### Screening crystals that contain magnesium by band gap

Which of 11 crystals that contain magnesium has a band gap of 2.154 eV, within 0.100 eV? The band gap is calculated with LDA+U in SIESTA, one candidate at a time. The following table gives the mean atomic mass, which is known in advance for all candidates:

| candidate | structure | mean atomic mass (u) |
|---|---|---|
| MgTiO3 | R-3 | 24.0 |
| CaMgC2O6 | R-3 | 18.4 |
| MgV2ZnF10 | C2 | 27.3 |
| MgF2 | rutile | 20.8 |
| MgCo2O3 | P3m1 | 31.7 |
| Mg2TiSnO6 | R3 | 31.1 |
| MgNbVO6 | Cm | 29.3 |
| MgVF5 | C2/c | 24.3 |
| Mg2CrMoO8 | Amm2 | 27.0 |
| MgVSbO6 | Cm | 32.6 |
| MgTiO3 | R3c | 24.0 |

To pick the next candidate, we use a trend seen in earlier results for crystals that contain magnesium: a higher mean atomic mass mostly comes with a smaller band gap.

1. The first candidate is MgF2, with a band gap of 6.837 eV.
2. Too high. A higher mean atomic mass is needed, so MgVSbO6 (32.6 u) is next, giving 2.038 eV.
3. The last two results, joined by a straight line, point to a mean atomic mass of about 32.3 u. Of those left, MgCo2O3 with 31.7 u is nearest. It yields 0.828 eV.
4. Moving to MgCo2O3 took the value away from the target. Since mean atomic mass does not tell the whole story, the search continues. With the value below the target, MgV2ZnF10 is chosen for its lower mean atomic mass of 27.3 u. It yields 2.121 eV.

Here the search ends, since this is the crystal we wanted.